The task was to determine at which biaxial strain in the (0001) plane SnS2 (CdI2 type) has a maximum zone-centre phonon frequency without LO shift of 334.16 cm⁻¹ to within 0.70 cm⁻¹. I answered it with LDA runs in CP2K 2026.2. I can only run calculations at the following settings: -1, -0.5, 0, +0.5 and +1 %.

Starting point: +1 %, result 330.40 cm⁻¹. Because the first result was too low at the extreme setting, only one side of the range is left to search. I took 0 % next and obtained 337.69 cm⁻¹. From a straight line through the last two runs I expected the target near +0.48 %. The run at +0.5 %, the nearest setting, gave 334.12 cm⁻¹. The result lies within the tolerance of the target, so no further runs are needed.